**Search over pressure for a target mean nearest-neighbour distance in BiPO4 (Cmcm)**

For BiPO4 (Cmcm), the pressure was sought at which the mean nearest-neighbour distance equals 1.690 Å to within 0.001 Å, using GPAW with PBEsol. No settings other than 0, 3, 6 and 12 GPa are accessible in the calculations.

The search was started at 0 GPa, where a value of 1.695 Å was obtained.

It is known that pressure usually brings the atoms closer together. Because the current value is too high, 6 GPa was chosen next, and it yielded 1.682 Å.

A straight line through the last two runs reaches the target at about 2.3 GPa. The nearest available setting, 3 GPa, gave 1.690 Å.

This is within the tolerance of the target, and the search was ended after three runs.